Out of 12 crystals that contain scandium, we look for one with a maximum zone-centre phonon frequency without LO shift of 189.0 cm⁻¹, within 20.0 cm⁻¹, and compute the maximum zone-centre phonon frequency without LO shift one candidate at a time with PBEsol in VASP. Here is the bulk modulus for each candidate, taken from earlier calculations.

| candidate | structure | bulk modulus (GPa) |
|---|---|---|
| ScPd | CsCl type | 125 |
| YScN2 | P4/nmm | 183 |
| YScAl2N4 | R-3m | 214 |
| ScIn3 | Cu3Au type | 65 |
| Sc3InN4 | I4/mmm | 203 |
| Sc2Ni3S2 | R-3m | 108 |
| ScAl2Ga3N6 | P-4m2 | 183 |
| LuY2ScO6 | P-6m2 | 156 |
| YSc2AlN4 | P4/mmm | 193 |
| ScAl2InN4 | P-42m | 168 |
| ScAgS2 | P3m1 | 80 |
| Y3Sc2AlN6 | P2/m | 186 |

We lean on a trend from earlier results. In crystals that contain scandium, the ones with a higher bulk modulus mostly show a higher maximum zone-centre phonon frequency without LO shift, and that tells us where to look.

The first candidate is ScAl2InN4, which gives 662.9 cm⁻¹. Since we're above the target, we try ScIn3, with its lower bulk modulus of 65 GPa. It gives 190.2 cm⁻¹. This crystal meets 189.0 cm⁻¹, and we need to look no further.